A screen of crystals of space group P2/m for a given volume per atom

Here we have 11 crystals of space group P2/m. We want one whose volume per atom is 12.1 Å³, give or take 0.5 Å³. The runs use SevenNet-0 in SevenNet, one candidate at a time. The table gives the known mean atomic mass of each candidate.

| candidate | mean atomic mass (u) |
|---|---|
| NbMo3 | 95 |
| TaNb3Se8 | 91 |
| Ca3CdCu2O6 | 38 |
| Li2ScVO4 | 22 |
| Si3GeO8 | 24 |
| MnCu5 | 62 |
| MnMo3N4 | 50 |
| Hf2TiGeO8 | 50 |
| TaNb3S8 | 60 |
| TaNb3O8 | 49 |
| CoAuSb4 | 124 |

For crystals of space group P2/m, earlier results link mean atomic mass and volume per atom. Where the mean atomic mass is higher, the volume per atom is mostly larger too. This helps us pick candidates. First we calculate Si3GeO8. Its volume per atom is 8.4 Å³. The value is below the target. Next comes TaNb3O8, whose mean atomic mass is higher at 49 u. The result is 12.2 Å³. This is the crystal we want. It took two runs to find it.